For Cu3Au (Cu3Au type), I look for the pressure that brings the Fermi velocity to 8.78 ×10⁵ m/s, with a tolerance of 0.01 ×10⁵ m/s. Each run is a PW91 calculation in PySCF. For the structures themselves I relied on a prior relaxation with PBEsol. The settings at which I am able to carry out runs are 0, 5, 10, 15 and 20 GPa.

My first run is at 0 GPa. The result is 8.61 ×10⁵ m/s. My first run used a setting at the end of the range, and its value came out too low. Only settings on one side remain, so I try 10 GPa next, which gives 8.71 ×10⁵ m/s.

A linear estimate based on the last two runs gives about 17.0 GPa. Since 15 GPa is the nearest setting available, I run it and find 8.77 ×10⁵ m/s. With this I have reached 8.78 ×10⁵ m/s within the tolerance, after three runs in all.